Target: band gap of 1.42 eV, tolerance 0.20 eV. Candidates: 11 crystals of space group C2 that contain arsenic. Method: HSE06. Program: VASP. Calculations are made one candidate at a time. Prior to these calculations, all structures were relaxed with PBEsol.

The following table gives the mean atomic mass of every candidate, which is available in advance.

```
candidate      mean atomic mass (u)
KCrAs2S7                       42.3
KCrAs2O7                       32.1
Cd2Ge2As3P                     78.2
Ga4Ag2As2Se3S                  76.1
LiGaAs2O7                      30.8
AlGa2In4As7                    82.2
Ga4Ag2As2SeS3                  68.3
LiScAs2O7                      28.5
Al3In4As7                      76.0
Ta4AsP3                       111.5
ZnBeGe2As2P2                   53.9
```

The choice is guided by earlier results for crystals of space group C2 that contain arsenic: in these, the band gap is mostly smaller where the mean atomic mass is higher. Candidate 1: LiScAs2O7. Calculated band gap: 5.58 eV. Since the value exceeds the target, the search moves to a higher mean atomic mass. AlGa2In4As7, at 82.2 u, gives 0.94 eV. Joining the last two results by a straight line gives a mean atomic mass of about 76.6 u for the target. The closest candidate left is Ga4Ag2As2Se3S, at 76.1 u, which yields 0.90 eV. Contrary to the guiding assumption, Ga4Ag2As2Se3S gives a value further from the target. Mean atomic mass alone does not account for the result. Further candidates are calculated. Since the value falls short of the target, the search moves to a lower mean atomic mass. Ga4Ag2As2SeS3, at 68.3 u, gives 1.08 eV. From a linear estimate, the target corresponds to a mean atomic mass near 53.6 u. ZnBeGe2As2P2, with 53.9 u, is the nearest remaining choice and gives 1.49 eV. This crystal is the one sought, and the search ends.